Calculations with PBEsol in VASP 6.6.1 are used to find the biaxial strain in the (100) plane at which the maximum zone-centre phonon frequency without LO shift of TiPd (Pmma) comes to 242.09 cm⁻¹, allowing a deviation of 0.40 cm⁻¹. The available settings are restricted to -1.2, 0, +1.2 and +2.4 %, and no intermediate values can be computed.

The search begins at 0 %, where the value obtained is 247.97 cm⁻¹. The value exceeds the target. One run alone does not indicate the direction of change, so a further run follows at +2.4 %, giving 242.04 cm⁻¹. This result agrees with the target of 242.09 cm⁻¹ within the tolerance, and the search ends after two runs.